**Finding the strain along [111] under uniaxial stress that gives Ge (diamond) its target mean nearest-neighbour distance**

At which strain along [111] under uniaxial stress does the mean nearest-neighbour distance of Ge (diamond) hit 2.4764 Å, within 0.0008 Å? We find out by running MACE-MPA-0 calculations in MACE. Keep in mind that the calculations can only be done at -2.4, -1.2, 0, +1.2 and +2.4 %.

Our first run is at +1.2 %. It comes out at 2.4786 Å. So far the result is too high. We know that stretching a crystal usually moves its atoms apart, so that points to -1.2 % as the next setting. It gives 2.4597 Å. The target lies between the results at -1.2 % and +1.2 %, so the next run is at 0 %, in between. It gives 2.4765 Å. That is inside the tolerance, so the search stops here after three runs. Exactly 2.4764 Å would fall at about -0.01 %, going by interpolation between the runs.